**Screening crystals of space group Cm that contain lead for volume per atom**

We seek, among 9 crystals of space group Cm that contain lead, a crystal whose volume per atom is 26.46 Å³ to within 0.60 Å³. Each candidate is calculated in turn using PET-OMat-S in UPET.

Each candidate's mean atomic mass, known in advance, is given below.

| candidate | mean atomic mass (u) |
|---|---|
| GePb6C | 165.98 |
| Si4Ge7Pb3 | 88.74 |
| Si4Ge3SnPbC3 | 57.68 |
| Si4Ge4Sn3Pb | 80.52 |
| Sn2Pb3Se3S2 | 116.01 |
| ZnSn2PbO6 | 60.60 |
| PbBi3 | 208.53 |
| Mg3SnPb2Se3S3 | 78.26 |
| SnPb2Te2Se | 144.55 |

Earlier results for crystals of space group Cm that contain lead show that those with a higher mean atomic mass mostly have a larger volume per atom. This guides the choice of the next candidate.

1. The first run concerns Mg3SnPb2Se3S3 and gives 23.63 Å³.
2. The result is below target, so a higher mean atomic mass is called for. Si4Ge7Pb3 has 88.74 u and comes out at 26.20 Å³.

This is the required crystal. The search took two runs.